### Search for a specified minimum direct gap in crystals of three elements

This section identifies which of 12 crystals of three elements reaches a minimum direct gap of 5.3 eV to within 0.1 eV. Each candidate is calculated in turn with HISS in the unnamed code. Prior to these calculations, the structures were relaxed with r2SCAN. The candidates and their known mean atomic mass are as follows.

```
candidate,structure,mean atomic mass (u)
Nb6PbO16,Amm2,44.4
Ca2SF2,P-3m1,30.0
LiTaS3,R3c,56.8
ZnCdSe2,P3m1,83.9
ZnCdO2,P3m1,52.4
GaAgSe2,I-42d,83.9
AuSnAs,C2,130.2
ZnGeAs2,I-42d,72.0
ZnBeSe2,Pmn2_1,58.1
LiGaSe2,I-42d,58.7
Ga4In3P7,R3m,60.0
YCuS2,Pnma,54.1
```

Earlier results for crystals of three elements link a higher mean atomic mass to a smaller minimum direct gap in most cases, and the candidates are chosen accordingly. We start with AuSnAs, which gives 1.1 eV. Since the result falls short of the target, the next candidate has a lower mean atomic mass. This is ZnCdO2 (52.4 u), which gives 1.6 eV. Being below the target, the result calls for a lower mean atomic mass. The next candidate, Ca2SF2 at 30.0 u, gives 5.3 eV. This crystal meets the target, and no further candidates are examined.